# What biaxial strain in the (001) plane gives AlGa2As2P (Pm) the in-plane stress we are after

Our target is an in-plane stress of -1.19 GPa for AlGa2As2P (Pm), within 0.30 GPa, and the setting to vary is the biaxial strain in the (001) plane. Each run is a GFN1-xTB calculation in tblite 0.8.0. Any answer has to come from a short list, since runs are available at -2, -1, +1 and +2 % and nowhere in between.

The opening run is made at +1 % and returns 1.23 GPa. Because more stretching needs more tensile stress, a value that is too high points towards -2 %. Running that setting yields -2.83 GPa. The linear estimate from the two latest runs is about -0.8 %. Running at -1 %, the nearest possible setting, gives -1.30 GPa. This falls within the tolerance of the target, and the search ends after three runs.

The table below lists every calculation described above, in the order in which it was carried out.

```
strain (%)  in-plane stress (GPa)
1                            1.23
-2                          -2.83
-1                          -1.30
```